**Searching among point defects in crystals that contain nitrogen for a given defect formation energy**

The task was to find which of 11 point defects in crystals that contain nitrogen had a defect formation energy of 3.880 eV, within 0.300 eV. The defect formation energy was calculated with LDA in VASP 6.6.1 for one candidate at a time. The following table gives the outward shift of the neighbours of the candidates, which had been calculated earlier.

| candidate | crystal structure | defect | mean outward shift of neighbours (Å) |
|---|---|---|---|
| Al7GaN8 | Cm | Al vacancy (site 6 of 7), cell of 31 atoms | 0.21 |
| YSc2AlN4 | P2/m | N vacancy (next to 1 Al, 3 Sc and 2 Y), cell of 31 atoms | 0.06 |
| ScN | rock salt | N vacancy, cell of 31 atoms | 0.07 |
| ZrHfMoN3 | P3m1 | Hf vacancy (site 1 of 2), cell of 47 atoms | 0.07 |
| ZrHf2CN2 | Imm2 | Zr vacancy, −1% biaxial strain in the (001) plane, cell of 29 atoms | 0.08 |
| NbAlN2 | R-3m | Nb vacancy, cell of 27 atoms | 0.03 |
| B2PN | R3m | B-on-P antisite, cell of 28 atoms | −0.15 |
| InN | wurtzite | In vacancy, cell of 35 atoms | 0.22 |
| AlGa2In2N5 | R3m | Ga vacancy (site 2 of 2), cell of 39 atoms | 0.12 |
| HfNbCN | R3m | Nb-on-Hf antisite, cell of 28 atoms | −0.01 |
| YSc5N6 | P-3m1 | Sc vacancy (site 3 of 3), cell of 35 atoms | 0.16 |

The choice was guided by earlier results for point defects in crystals that contain nitrogen, in which a larger outward shift of the neighbours was mostly found together with a higher defect formation energy.

The first calculation was for the B-on-P antisite in B2PN, and the result was 0.690 eV.

Because the result was too low, the search turned to a larger outward shift of the neighbours. The Nb-on-Hf antisite in HfNbCN, with an outward shift of the neighbours of −0.01 Å, gave 1.224 eV.

The value was too low. The next candidate therefore had a larger outward shift of the neighbours: the Zr vacancy in ZrHf2CN2, with 0.08 Å, which gave 4.804 eV.

The last two results, joined by a straight line, pointed to an outward shift of the neighbours of about 0.06 Å. The next candidate was therefore the N vacancy in YSc2AlN4, with 0.06 Å, and it gave 3.725 eV.

The result was within the tolerance, so this crystal was the one looked for.